Maximum zone-centre phonon frequency without LO shift of MgO (rock salt) as a function of pressure

At what pressure does the maximum zone-centre phonon frequency without LO shift of MgO (rock salt) equal 383.2 cm⁻¹ to within 1.0 cm⁻¹? This is determined by PBE calculations in VASP. Calculations are available only at the following settings: 0, 1.5, 3 and 4.5 GPa.

A first calculation at 0 GPa returns 373.9 cm⁻¹. With 3 GPa, the next run gives 391.5 cm⁻¹. This setting was chosen because the first run, made at the outermost available setting, gave a value below the target, which leaves settings on one side only. Assuming a straight line through the last two results, the target lies near 1.6 GPa. The run is made at the closest available setting, 1.5 GPa, and gives 382.9 cm⁻¹. The tolerance is met, and no further runs are needed. The search took three runs.

All runs described above are listed below in the order in which they were made.

| pressure (GPa) | max. phonon at Γ, no LO shift (cm⁻¹) |
|---|---|
| 0 | 373.9 |
| 3 | 391.5 |
| 1.5 | 382.9 |